The task: find one of 11 point defects in crystals that contain copper whose change in volume per atom is −1.29 %, within 0.30 %. We calculate candidates one by one with SOGGA in VASP 6.6.1.

Earlier work gives us the distance to the site's neighbours for all candidates. The table collects them.

```
candidate   crystal structure                      defect  mean distance to neighbours (Å)
GaCuHg2Te4                I-4  Mg-doped, cell of 40 atoms                           2.7685
CuCSN                     R3m                      25% Co                           1.8318
AlCuO2               P6_3/mmc                      25% Pb                           2.3072
CaCuO2                 P4/mmm  Sc-doped, cell of 32 atoms                           2.3044
Cu2ZnSnSe4                I-4   Y-doped, cell of 32 atoms                           2.6963
CuScO2               P6_3/mmc  Hf-doped, cell of 32 atoms                           2.0848
InCuSe2                 I-42d  Ca-doped, cell of 32 atoms                           2.7759
CuInS2                  I-42d                      25% Cd                           2.5195
Cu2GeO4              I4_1/amd  Si-doped, cell of 28 atoms                           1.6565
Cu                        fcc                    6.25% Be                           2.4750
In2CuAsSe2              I-4m2  Sb-doped, cell of 30 atoms                           2.6414
```

Earlier results for point defects in crystals that contain copper show that those with a larger distance to the site's neighbours mostly have a larger change in volume per atom. We use this to guide the choice. We start with Ca-doped InCuSe2. The result is 4.19 %. Above the target. Next comes Sc-doped CaCuO2, with a smaller distance to the site's neighbours of 2.3044 Å. It gives −1.21 %. That matches the target of −1.29 %, and we stop here after two runs.